For In2TeSe (Cm), the biaxial strain in the (001) plane is sought at which the band gap comes to 0.493 eV, with a tolerance of 0.030 eV. Each run is a revPBE+D3(BJ) calculation in CP2K 2026.2. The geometries had been optimized with PBE+D3(BJ) prior to the calculations reported here. Calculations are available only at -3.6, -2.4, -1.2 and 0 %.

At 0 %, the starting point, the value is 0.279 eV. A value that is too low at the extreme setting of the range leaves only one direction open. The search continued with -1.2 % and obtained 0.481 eV. The value falls within the tolerance, which ends the search after two runs.